The biaxial strain in its plane required for a target film height of TaWTe4 (single layer)

The task is to find the biaxial strain in its plane at which TaWTe4 (single layer) has a film height of 4.18 Å, within 0.01 Å, using MACE-MPA-0 in MACE. Calculations are available only at the following settings: -1.5, -0.75, 0, +0.75 and +1.5 %.

Starting at 0 %, the value comes out as 4.23 Å. The value is too high. With only one run the direction is unknown, so a second run follows at -1.5 %, giving 4.28 Å. The last two runs, joined by a straight line, meet the target at about +1.50 %. The run at +1.5 %, the nearest available, gives 4.18 Å. The result meets the target of 4.18 Å within the tolerance, so no further run is needed. The search took three runs.

The table lists each of these runs in sequence.

| strain (%) | height (Å) |
|---|---|
| 0 | 4.23 |
| -1.5 | 4.28 |
| 1.5 | 4.18 |